**Finding the pressure at which CoWP (Pnma) reaches a chosen mean nearest-neighbour distance**

This part asks at which pressure the mean nearest-neighbour distance of CoWP (Pnma) comes to 2.242 Å, with a tolerance of 0.001 Å. To answer this, calculations were run with PBE in VASP. Calculations can only be carried out at the following settings: 0, 3, 6 and 12 GPa.

The first run, at 0 GPa, gives 2.251 Å. Because pressure usually brings the atoms closer together, and the value at this point is too high, it makes sense to move to 3 GPa. This run gave 2.246 Å. From the last two runs, a straight line would reach the target near 5.4 GPa. Since the nearest available setting is 6 GPa, the next run uses it and gives 2.241 Å. This meets the target of 2.242 Å within the tolerance, and the search ends.